For SrLiSn (P6_3/mmc), we want the biaxial strain in the (0001) plane at which its volume per atom equals 29.73 Å³ within 0.04 Å³. Runs with MACE-MPA-0 in MACE settle this. Only the settings 0, +0.5, +1 and +1.5 % were available for the calculations.

The first run, at 0 %, gives 28.95 Å³.

The value so far is too low. Since stretching a crystal usually gives it more volume, the next setting should lie on the side that corrects this, so we try +0.5 %, which gives 29.20 Å³.

Going by a straight line through the last two runs, the target lies at about +1.56 %. So the next run is at +1.5 %, the nearest possible setting, which gives 29.71 Å³.

With this result inside the tolerance, we can stop the search.

To keep track of them, the runs are listed here in the same order in which they were done.

```json
[
  {"strain (%)": 0, "volume per atom (Å³)": 28.95},
  {"strain (%)": 0.5, "volume per atom (Å³)": 29.20},
  {"strain (%)": 1.5, "volume per atom (Å³)": 29.71}
]
```